C (diamond): setting the minimum direct gap by thickness of a hydrogen-capped film with (111) faces

This section looks for the thickness of a hydrogen-capped film with (111) faces that brings the minimum direct gap of C (diamond) to 2.624 eV within 0.009 eV. Each run is an RPBE calculation in VASP. Runs can only be done at the following settings: 6.2, 8.2, 10.3 and 12.3 Å.

We start at 12.3 Å and get 2.578 eV. The first run, at the outermost setting, gave a value that is too low. With that, the search can only move in one direction. Next comes 8.2 Å, with a result of 2.677 eV. The target lies between the results at 8.2 Å and 12.3 Å, so we try 10.3 Å, which lies in between. It gives 2.627 eV. This value is close enough to the target, and we stop after three runs.